Target: an elastic constant C11 of 325 GPa, within 6 GPa, among 12 crystals that contain oxygen. Each candidate is calculated in turn with LDA in VASP 6.6.1. The formation energy of each candidate is known from earlier calculations:

| candidate | structure | formation energy (eV/atom) |
|---|---|---|
| Ba2Pt3O8 | R-3m | -1.5952 |
| Ca2TiSnO6 | P4/mmm | -2.9864 |
| YAlO3 | cubic perovskite | -3.6835 |
| GeO2 | rutile | -2.0591 |
| ScAlO3 | R32 | -3.6400 |
| TiWO4 | I-4m2 | -2.8047 |
| PbZrO3 | cubic perovskite | -2.7809 |
| Mg2ZnO3 | P-3m1 | -2.6303 |
| AlGaAu2O4 | R-3m | -1.8561 |
| SrTi2PbO6 | Fm-3m | -3.1382 |
| MgZn2CdO4 | P4/mmm | -1.8364 |
| NbO2 | rutile | -2.9619 |

For crystals that contain oxygen, earlier results show that a higher formation energy mostly goes with a lower elastic constant C11, and the choice of candidates follows this.

TiWO4 comes first and gives 717 GPa. Since the value exceeds the target, Ba2Pt3O8 follows, with a higher formation energy (-1.5952 eV/atom) and a result of 212 GPa. A straight line through the last two points meets the target at a formation energy of about -1.8658 eV/atom, so AlGaAu2O4 (-1.8561 eV/atom) is next. It gives 308 GPa. The result is too low. Next is GeO2, whose formation energy is lower (-2.0591 eV/atom), giving 323 GPa. The result meets the target of 325 GPa within tolerance, and the search ends with this crystal after four runs.